We want the biaxial strain in the (100) plane at which RuSn2 (I4/mcm) has a density of 9.933 g/cm³, give or take 0.020 g/cm³, and find it with PBEsol in VASP. We can run calculations at -1.6, -0.8, 0, +0.8 and +1.6 % and at no other settings.

The first run, at 0 %, gives 9.743 g/cm³.

So far the result is too low, and we know that stretching a crystal usually lowers its density. That points to -0.8 % as the next setting. It gives 9.841 g/cm³.

On a straight line through the two most recent points, the target would be met at about -1.55 %. The closest available setting, -1.6 %, gives 9.939 g/cm³.

That is within the tolerance, and the search is complete.